At which pressure does the volume per atom of LuNbO4 (P-4m2) reach 11.30 Å³? A deviation of 0.03 Å³ is allowed. The runs use PBE in GPAW. The settings at which a calculation may be performed are restricted to 0, 2.5, 5, 7.5 and 10 GPa.

A first calculation at 10 GPa gives 10.87 Å³. So far the result was too low. It is known that pressure lowers the volume per atom. That pointed to 7.5 GPa as the next setting. The run gave 11.00 Å³. A linear estimate from the last two runs points to about 1.7 GPa. The run at 2.5 GPa is the nearest possible. Its value is 11.31 Å³. The value is close enough to the target. No further runs are needed.